We sought the biaxial strain in the (010) plane at which the density of Sb4Se3S3 (Pmn2_1) reaches 5.25 g/cm³ within 0.01 g/cm³, using PET-MAD-S 1.6+D3(BJ) calculations in UPET 0.3.1. Calculations are available only at the following settings: -2.4, -1.6, -0.8 and 0 %.

The first setting, 0 %, gives a value of 5.18 g/cm³.

It is known that stretching a crystal usually lowers its density. As the value so far was too low, the search moved to -1.6 %, where the result was 5.25 g/cm³. The result is within the tolerance, so no further runs were required.